Selecting a crystal from crystals of three elements by its density

Goal: one of 10 crystals of three elements with a density of 9.637 g/cm³, within 0.200 g/cm³. Candidates are calculated singly with MACE-MPA-0 in MACE.

The mean atomic mass of all candidates is known beforehand. It is given in the following table.

\begin{tabular}{lrr}
\hline
candidate & structure & mean atomic mass (u) \\
\hline
Ca2SiO4 & I4/mmm & 24.61 \\
MnSnBi & Fmmm & 127.54 \\
GeSnPb2 & P-4m2 & 151.44 \\
Mn2Ni3Rh3 & P-4m2 & 74.34 \\
In2CS & R3m & 68.43 \\
ZrTaSi4 & P2 & 64.09 \\
K5Sr2As3 & I4/mmm & 59.55 \\
ScInSe3 & P6\_3/mmc & 79.34 \\
Ti2AuPd & Pmm2 & 99.78 \\
LuTiN2 & P4/mmm & 62.71 \\
\hline
\end{tabular}

I choose the next candidate using a trend seen earlier for crystals of three elements: where the mean atomic mass is higher, the density is mostly higher as well.

The search begins with In2CS. Its density is 5.338 g/cm³.

Below the target. A crystal with a higher mean atomic mass comes next, MnSnBi with 127.54 u, giving 9.483 g/cm³.

With this crystal the search is complete after two runs.